We seek, among 12 crystals that contain gallium, a crystal whose maximum zone-centre phonon frequency without LO shift is 945.2 cm⁻¹, to within 20.0 cm⁻¹. Candidates are calculated one after another with PET-OMat-S+D3(BJ) in UPET.

The mean atomic mass of every candidate is already known. The table lists it.

| candidate | structure | mean atomic mass (u) |
|---|---|---|
| GaIn5As6 | Cm | 91 |
| Ga2SeS | R3m | 63 |
| GaTlSeS | P-6m2 | 96 |
| GaAsP2 | Cm | 52 |
| GaInP2 | R3m | 62 |
| Ga2In2Sb2AsP | Pm | 90 |
| Ga5InSb6 | P3m1 | 99 |
| GaIn2Sb3 | P3m1 | 111 |
| ScAlGaN3 | P3m1 | 31 |
| YGa2InN4 | Pmm2 | 50 |
| AlGa2BN4 | Pm | 29 |
| GaInN2 | P3m1 | 53 |

Among crystals that contain gallium, a higher mean atomic mass has in earlier results mostly gone together with a lower maximum zone-centre phonon frequency without LO shift. The search draws on this tendency.

The first candidate is Ga5InSb6. Its maximum zone-centre phonon frequency without LO shift comes out as 217.9 cm⁻¹. This is too low, so a crystal with a lower mean atomic mass comes next. It is AlGa2BN4, with a mean atomic mass of 29 u, and it gives 932.3 cm⁻¹. With this result the target is met within the tolerance. This crystal is the answer, and the search took two runs.